**Finding the right biaxial strain in the (0001) plane for a chosen volume per atom in MoS2 (P6_3/mmc)**

Calculations with PBE+D3(BJ), run in VASP, are used here to find the biaxial strain in the (0001) plane that brings the volume per atom of MoS2 (P6_3/mmc) to 16.697 Å³ within 0.040 Å³. Runs are possible at -3, -2, -1 and 0 %, and at no other settings.

A first calculation is made at 0 %. It returns 17.265 Å³. It is well established that stretching a crystal usually gives it more volume. Given that the current value is too high, −2 % is the natural next choice, and it yields 16.697 Å³. Close enough: the search is complete.